To find which of 11 crystals that contain antimony has a minimum direct gap of 0.597 eV within 0.020 eV, candidates are calculated one at a time with rVV10 in VASP 6.6.1. Earlier calculations give the formation energy of each candidate, as listed below.

```
candidate	formation energy (eV/atom)
GeSnSb4Te8 (R-3m)	-0.147
GeBiSbSe4 (R3m)	-0.289
ScGeSbTe4 (R3m)	-0.279
InBi2SbS6 (R3m)	-0.487
GeBi3SbSe7 (P3m1)	-0.335
InGe2SbSe5 (P3m1)	-0.319
In3GeSbS7 (P3m1)	-0.535
GeSnSb4S8 (R-3m)	-0.393
GeBiSbS4 (R3m)	-0.382
ScGe2SbS5 (P3m1)	-0.820
GeSb2Te4 (R-3m)	-0.118
```

Among crystals that contain antimony, a higher formation energy has mostly gone with a smaller minimum direct gap in earlier results, and the search uses this as a guide. Starting with ScGe2SbS5, the minimum direct gap comes out at 0.887 eV. The result is above the target. The next candidate, In3GeSbS7, has a higher formation energy of -0.535 eV/atom and gives 0.804 eV. That is too high, so a crystal with a higher formation energy comes next: GeBiSbS4, whose formation energy is -0.382 eV/atom. It gives 0.259 eV. Joining the last two results with a straight line points to a formation energy of roughly -0.477 eV/atom. Of those left, InBi2SbS6, at -0.487 eV/atom, is nearest. It gives 0.604 eV. This is the crystal the search was looking for, found after four runs.